At which biaxial strain in the (001) plane does BiSbO4 (P2_1/c) attain a density of 7.633 g/cm³, to within 0.010 g/cm³? This was determined from SevenNet-l3i5+D3(BJ) calculations performed with SevenNet 0.13.0. Calculations are available only at the following settings: -4.5, -3, -1.5 and 0 %.

The first setting, 0 %, gives a value of 7.395 g/cm³. Because stretching a crystal usually lowers its density, a value that is too low indicates on which side the target lies. The next run was therefore made at −1.5 % and yielded 7.430 g/cm³. The last step went in the right direction but not far enough, so the next run was made further on, at −3 %. It gives 7.517 g/cm³. The straight line through the last two points meets the target at roughly −5.0 %. We therefore ran −4.5 %, the nearest available setting, and obtained 7.632 g/cm³. This agrees with the target of 7.633 g/cm³ within the tolerance, and the search ends after four runs.